The goal is to find the biaxial strain in the (010) plane at which the in-plane stress for Si7Ge (Cm) comes to 1.81 GPa, within 0.30 GPa. I ran r2SCAN calculations in VASP at several settings. Runs are limited to -1.6, -0.8, +0.8 and +1.6 %, and no other settings are available.

The first run, at -1.6 %, gives -3.61 GPa. As the value is too low and more stretching needs more tensile stress, the search shifts to -0.8 %. That run gave -1.78 GPa. Drawing a straight line through the last two results puts the target at roughly +0.77 %. The closest available setting, +0.8 %, gives 1.70 GPa. Good enough, as it's inside the tolerance, and the search ends there.